## Selection of a crystal with a specified change in volume per atom from point defects in crystals that contain nitrogen

It was to be determined which of 9 point defects in crystals that contain nitrogen has a change in volume per atom of 3.6 % within 0.2 %. Candidates were calculated one after the other using the unnamed code at the PBE level. The candidates are listed below together with their distance to the site's neighbours, taken from earlier calculations.

| candidate | crystal structure | defect | mean distance to neighbours (Å) |
|---|---|---|---|
| ZnGeN2 | P3m1 | Fe-doped, cell of 36 atoms | 2.000 |
| Ta2Nb3N5 | P-6m2 | 20% O | 2.302 |
| Zr7HfN8 | C2/m | Bi-doped, cell of 32 atoms | 2.415 |
| ZrTi2N3 | I4/mmm | Mo-doped, cell of 30 atoms | 2.247 |
| TiNb4N5 | I4/mmm | Ta-doped, cell of 50 atoms | 2.171 |
| Hf3Ti2N5 | C2/m | P-doped, cell of 30 atoms | 2.400 |
| Mn3SnN | R-3m | C-doped, cell of 30 atoms | 1.997 |
| Sn3N4 | P6_3/m | Ge-doped, cell of 28 atoms | 2.417 |
| HfNbCN | R3m | 14.3% Zr | 2.293 |

Among point defects in crystals that contain nitrogen, a larger distance to the site's neighbours has mostly been found together with a larger change in volume per atom in earlier results. The choice of the next candidate is guided by this. C-doped Mn3SnN was calculated first, yielding a change in volume per atom of -0.7 %. A result below the target was obtained, so Ta2Nb3N5 with 20% O was selected, having a larger distance to the site's neighbours of 2.302 Å. The calculation gave 0.9 %. Since the last result was too low, a candidate with a larger distance to the site's neighbours was taken. For Ge-doped Sn3N4 (2.417 Å), 5.5 % was obtained. A linear estimate from the last two results indicated a distance to the site's neighbours of about 2.369 Å. The nearest remaining candidate, P-doped Hf3Ti2N5 (2.400 Å), yielded 3.7 %. This crystal meets the tolerance and is recorded as the result of the search, which required four runs.